The aim is to find the biaxial strain in the (0001) plane at which the in-plane stress of Au5Sn (R32) comes to 1.058 GPa, within 0.300 GPa. Calculations with PET-OMat-S in UPET are used for this. The available settings are limited to -3, -1.5, +1.5 and +3 %, and no runs can be made at other values.

The initial run at +3 % gives a value of 1.694 GPa.
It is known that more stretching needs more tensile stress. With the current value too high, this points to +1.5 % as the next setting, which gives 1.029 GPa.
This is within the tolerance, and the search ends here.